The aim is to find the biaxial strain in the (0001) plane at which the volume per atom of GaInO3 (R3c) reaches 10.881 Å³, within 0.040 Å³. This is determined from PBEsol calculations in VASP 6.6.1. The available settings are limited to -3, -1.5, 0, +1.5 and +3 %.

A first run at +3 % yields 11.441 Å³. The last result is too high. Given that stretching a crystal usually gives it more volume, the search moves to 0 %. This setting yields 11.058 Å³. The linear estimate from the last two runs is about -1.4 %. The closest setting that can be run is -1.5 %, and it gives 10.879 Å³. This meets the target: at -1.5 %, the result is 10.879 Å³, after three runs in total.